Sought: a crystal among 9 crystals that contain mercury whose minimum direct gap is 3.75 eV, within 0.10 eV. The minimum direct gap is obtained with SCAN in GPAW, for one candidate at a time. The crystal structures had been relaxed with PBEsol before these calculations. The following table gives the known mean atomic mass of each candidate.

```
candidate,structure,mean atomic mass (u)
Al2HgTe4,I-4,109.28
MgHgHF3,Cmcm,47.15
ZnCdHgTe3,P3m1,126.86
Ga2HgS4,I-4,66.90
MgHg2SeS2,P3m1,94.76
HgAl2Se4,I-4,81.49
Al2HgS4,I-4,54.68
CdHg2Te3,C2,149.40
ZnHgSe2,P3m1,105.98
```

Earlier results for crystals that contain mercury show that those with a higher mean atomic mass mostly have a smaller minimum direct gap. This was used to guide the choice of candidates. Al2HgS4 is calculated first. A minimum direct gap of 2.65 eV is obtained. With the result too low, MgHgHF3 is taken next, as its mean atomic mass of 47.15 u is lower. It gives 3.71 eV. The target 3.75 eV is thereby met, so this crystal was taken as the one looked for.